### Finding the strain along [100] under uniaxial stress that gives NaSb (P2_1/c) the transverse strain I want

To find the strain along [100] under uniaxial stress at which NaSb (P2_1/c) has a transverse strain of −0.75 % (within 0.10 %), I ran a series of PET-OMat-S calculations with UPET. We can run the calculation at -3, -1.5, +1.5 and +3 % and at no other setting.

The search begins at +1.5 %, which gives −0.53 %.

The value so far is too high, and since a crystal that is stretched in one direction usually shrinks across it, the next setting to try is +3 %, which gives −1.01 %.

The target of −0.75 % lies between the results for +1.5 % and +3 %, which are neighbouring settings, but neither result is within the tolerance. The closest is +1.5 % at −0.53 %, and a straight line between the two results would reach the target at about +2.2 %.